Thickness of a film with (110) faces as a control on the density of states near the Fermi level of MnZn (CsCl type)

At which thickness of a film with (110) faces would the density of states near the Fermi level of MnZn (CsCl type) come to 1.39 states/eV per atom, within 0.03 states/eV per atom? We answered this with PBE runs in Quantum ESPRESSO 7.5. Runs were possible only at 4.2, 8.5, 12.7 and 17 Å.

Starting at 12.7 Å, we obtained 0.77 states/eV per atom. As the value was too low and the direction unclear, we made a second run at 8.5 Å. The result was 0.92 states/eV per atom.

The change was in the right direction but too small, so we went on to 4.2 Å, which gave 1.39 states/eV per atom. That result lay close enough to the target of 1.39 states/eV per atom, so no further runs were made.

The runs described above are summarised below in chronological order.

\begin{tabular}{lr}
\hline
thickness (Å) & DOS within 0.2 eV of the Fermi level (states/eV per atom) \\
\hline
12.7 & 0.77 \\
8.5 & 0.92 \\
4.2 & 1.39 \\
\hline
\end{tabular}